Finding the strain along [100] under uniaxial stress for a target density of states near the Fermi level in Ti2AlCu (Cmmm)

At which strain along [100] under uniaxial stress does the density of states near the Fermi level of Ti2AlCu (Cmmm) come to 1.026 states/eV per atom, within 0.005 states/eV per atom? This is answered with calculations in GPAW 26.7.0, using r2SCAN. Runs can be carried out at 0, +1.2, +2.4 and +3.6 % and at no other settings.

The search starts at 0 %. The result is 0.923 states/eV per atom.

The first run was made at a setting at one end of the range, and its value was too low, so only settings on one side remain. The next run therefore uses +1.2 %, which gives 0.952 states/eV per atom.

Drawing a straight line through the last two results gives about +4.3 % for the target. The nearest setting available is +3.6 %. It yields 1.023 states/eV per atom.

The result lies within the tolerance. The search took three runs in total.